This search fixes the biaxial strain in the (001) plane for which Ba2ZrTiO6 (P4/mmm) reaches a band gap of 2.19 eV, give or take 0.01 eV. Calculations: PBE, Quantum ESPRESSO. We can run the calculations only at -1, 0, +1 and +2 %.

We begin with 0 %, which yields 2.23 eV.

Above target, direction unknown. Second run at +2 %: 2.12 eV.

A straight line through the last two runs reaches the target at about +0.7 %. The nearest available setting is +1 %, and it gives 2.19 eV.

This meets the target of 2.19 eV, so no further runs are needed.